**NbAlRu2 (P4/mmm): adjusting strain along [100] under uniaxial stress to reach a required density**

At which strain along [100] under uniaxial stress does the density of NbAlRu2 (P4/mmm) reach 8.958 g/cm³, within 0.007 g/cm³? This is answered by calculations with PBE in CP2K. Calculations are available only at the following settings: -1.2, 0, +1.2 and +2.4 %.

The search starts at -1.2 %. The result there is 9.007 g/cm³.

The current value is too high, and stretching a crystal usually lowers its density. Accordingly, 0 % is chosen next. It gives 8.958 g/cm³. The target is reached within the tolerance after two runs, and the search ends here.